Sb2S3 (single layer): finding the strain along a shortest lattice vector under uniaxial stress that gives a chosen electron affinity

We seek the strain along a shortest lattice vector under uniaxial stress at which the electron affinity of Sb2S3 (single layer) comes to 4.00 eV, within 0.01 eV. Each run is a calculation with r2SCAN in GPAW 26.7.0. The available runs are limited to -1.6, -0.8, 0, +0.8 and +1.6 %.

A first calculation at -1.6 % gives 3.92 eV.

With the first run at the edge of the range and its value too low, one side of the range is closed. The next run is at -0.8 %. Its value is 4.00 eV. This lies within the tolerance. The search ends here.